The goal is to find, among 11 crystals of 5 elements, a crystal with a band gap of 0.64 eV. A deviation of 0.10 eV is accepted. The band gap of each candidate is computed separately with mBJ in VASP 6.6.1. The geometries used here come from an earlier relaxation with r2SCAN.

Each candidate's mean atomic mass is already known. The table below shows these values.

\begin{tabular}{lrr}
\hline
candidate & structure & mean atomic mass (u) \\
\hline
SrLaAgTeO6 & F-43m & 55.8 \\
BaSrNiWO6 & F-43m & 56.3 \\
Zn2Cd2TeSeS2 & Amm2 & 78.3 \\
ZnCdHg3Te4Se & Cm & 136.9 \\
ZnCdSn2As2P2 & P1 & 78.4 \\
Zn3Cd5Te2Se2S4 & Cm & 81.2 \\
BaNaZrBiO6 & P4/nmm & 55.7 \\
LaYTaNbO8 & P2 & 52.5 \\
LaLu5ScAlO12 & Cm & 63.9 \\
ZrFePbBiO6 & Imm2 & 65.9 \\
ZrZnCu2Se3S & P1 & 69.1 \\
\hline
\end{tabular}

Within crystals of 5 elements, the mean atomic masses and band gaps from earlier results mostly move in opposite directions. A higher mean atomic mass thus points to a smaller band gap. This guides which candidate is tried next.

We start with ZrZnCu2Se3S. The calculation gives 1.12 eV. The value is above the target. The next candidate needs a higher mean atomic mass. Zn2Cd2TeSeS2 has 78.3 u and gives 1.92 eV. For Zn2Cd2TeSeS2, the result went the wrong way. The mean atomic mass alone does not determine the outcome. Since the value exceeded the target, the next candidate was chosen with a higher mean atomic mass. The calculation for Zn3Cd5Te2Se2S4 (81.2 u) yielded 1.54 eV. This is too high. A crystal with a higher mean atomic mass is next: ZnCdHg3Te4Se, with 136.9 u. It gives 0.63 eV. This crystal fulfils the target of 0.64 eV. The search is complete.